This search finds the strain along [0001] under uniaxial stress for which HfTiSn2O8 (P3m1) reaches a volume per atom of 28.879 Å³, with a tolerance of 0.004 Å³. Runs use MACE-MPA-0 in MACE. Runs are possible only at 0, +0.5, +1 and +1.5 %.

The first run, at 0 %, gives 28.791 Å³. The value is too low. Since stretching a crystal usually gives it more volume, the next run uses +0.5 %, which gives 28.822 Å³. A straight-line estimate gives about +1.42 %. The nearest setting, +1.5 %, yields 28.878 Å³. The target is met within the tolerance, which ends the search.